We look for the pressure that brings the mean nearest-neighbour distance of Cd4TeSeS2 (Pm) to 2.5394 Å, with a tolerance of 0.0010 Å, using PBEsol calculations in GPAW 26.7.0. Calculations can only be run at the following settings: 0, 0.5, 1, 1.5 and 2 GPa.

The first calculation is made at 1.5 GPa and gives 2.5457 Å. Our value is too high. It is known that pressure usually brings the atoms closer together, so the search continues with 2 GPa. This gives 2.5391 Å.

As this falls within the tolerance, we stop the search, having made two runs in total. An interpolation between the runs suggests that the value would be exactly 2.5394 Å at roughly 1.977 GPa.